The workflow calculates the change in volume per atom of 10 indium-doped crystals, one at a time. It stops when a result lies within 0.100 % of 3.082 %. The calculations use PET-OMat-S in UPET 0.3.1. The table below gives the known distance to the site's neighbours of each candidate. The values are taken from earlier calculations.

| candidate | crystal structure | defect | mean distance to neighbours (Å) |
|---|---|---|---|
| CdSnO3 | R-3 | In-doped, cell of 40 atoms | 2.204 |
| Mg2SiO4 | P-3m1 | In-doped, cell of 42 atoms | 2.063 |
| Ge3N4 | P31c | In-doped, cell of 28 atoms | 2.074 |
| Cd4Se3S | P-43m | In-doped, cell of 32 atoms | 2.630 |
| AlN | zinc blende | In-doped, cell of 54 atoms | 2.108 |
| SrSnB2O6 | R-3 | In-doped, cell of 40 atoms | 2.177 |
| MgHfN2 | I-42d | In-doped, cell of 32 atoms | 2.181 |
| Ga6SbAs5 | P3m1 | In-doped, cell of 36 atoms | 2.650 |
| ZnAlGaO4 | Imma | In-doped, cell of 28 atoms | 2.111 |
| SnSb | rock salt | In-doped, cell of 32 atoms | 3.139 |

Earlier results cover indium-doped crystals. They show that a larger distance to the site's neighbours mostly comes with a smaller change in volume per atom. The workflow uses this to pick candidates.

Candidate one is In-doped Ga6SbAs5. It yields 1.251 %.

The target is higher than this result. The next choice is In-doped SrSnB2O6, whose distance to the site's neighbours is smaller, at 2.177 Å. It gives 1.266 %.

The result lies below the target. The search moves to a smaller distance to the site's neighbours. The next candidate is In-doped Mg2SiO4, with 2.063 Å. It yields 3.428 %.

A linear estimate from the last two results points to a distance to the site's neighbours of about 2.081 Å. The closest remaining candidate is In-doped Ge3N4, with 2.074 Å. Its result is 3.101 %.

The calculation for In-doped Ge3N4 yields 3.101 %, which satisfies the target. No further candidates are needed. The search used four runs.